At which pressure does the lattice parameter a of MoP (WC type) reach 3.1963 Å, within 0.0020 Å? Calculations with PBEsol in VASP answer this. Calculations are available only at the following settings: 0, 2, 4, 6 and 8 GPa.

The first run, at 0 GPa, gives 3.2080 Å.

The value so far is too high. Since pressure usually shortens the lattice parameters, the next setting should lie on the side this indicates, so we try 4 GPa. It gives 3.1866 Å.

From a straight line through the two most recent results, the target lies at about 2.2 GPa. So the next run is at 2 GPa, the nearest available setting. It gives 3.1971 Å.

The result lies within the tolerance, so no further runs are needed.